## Which of the films with (10-10) faces reaches a target electron affinity

The target is an electron affinity of 3.62 eV, with a tolerance of 0.08 eV. We compute candidates from 8 films with (10-10) faces one after the other, using PBE0@PBE in GPAW. We first relax all structures with r2SCAN and then run the calculations on them. The table below lists the band gap of each candidate from earlier calculations.

\begin{tabular}{lrrr}
\hline
candidate & crystal structure & film & band gap (eV) \\
\hline
SiC(10-10) & P6\_3mc & 5.3 Å, H-capped & 4.9 \\
CdTe(10-10) & wurtzite & 15.8 Å & 2.5 \\
Mg3Zn2CdTe6(10-10) & P31m & 20.1 Å & 3.1 \\
AlN(10-10) & P6\_3/mmc & 17.2 Å & 3.7 \\
ZrSiC2(10-10) & P6\_3mc & 14.2 Å & 1.3 \\
CsCaBr3(10-10) & P6\_3/mmc & 20.0 Å & 6.5 \\
Mg4PBr5(10-10) & P-62m & 20.4 Å & 3.8 \\
CsCdBr3(10-10) & P6\_3/mmc & 13.2 Å & 4.9 \\
\hline
\end{tabular}

Among films with (10-10) faces, a larger band gap has mostly gone together with a smaller electron affinity in earlier results, and the search makes use of this.

For Mg3Zn2CdTe6(10-10), the first candidate, we obtain an electron affinity of 3.19 eV. Too low. Next comes CdTe(10-10), with a smaller band gap of 2.5 eV. We obtain 3.63 eV. That is within the tolerance, so the search has found its crystal.